## Searching among crystals that contain iron for a chosen density

Goal: find which of 12 crystals that contain iron has a density of 12.724 g/cm³, within 0.300 g/cm³. We calculate the density one candidate at a time with PBEsol in the unnamed code.

Known beforehand for all candidates, the mean atomic mass is:

\begin{tabular}{lrr}
\hline
candidate & structure & mean atomic mass (u) \\
\hline
FeNi & Pmmn & 57 \\
Fe5Ni4Pt & P4/mmm & 71 \\
FeCoNiPt & Pmmm & 92 \\
KNaFeF4 & I4mm & 28 \\
FeCoPt6 & I4/mmm & 161 \\
Fe3Au & Cu3Au type & 91 \\
Fe3TeO6 & R3 & 39 \\
MnFe2CoNi12 & R-3m & 58 \\
Sc2AlFeO6 & Fm-3m & 27 \\
VFe2N3 & P3m1 & 34 \\
AlFe6PN2 & I-42m & 42 \\
LuScFe4O8 & C2/m & 41 \\
\hline
\end{tabular}

Earlier results for crystals that contain iron show that those with a higher mean atomic mass mostly have a higher density. This guides the choice of candidates.

1. Starting candidate Fe5Ni4Pt. Result: 10.341 g/cm³.
2. The result lies below the target. Next is FeCoNiPt, whose mean atomic mass is higher (92 u), and it yields 12.823 g/cm³.

This crystal is the one the search looks for, so it stops here.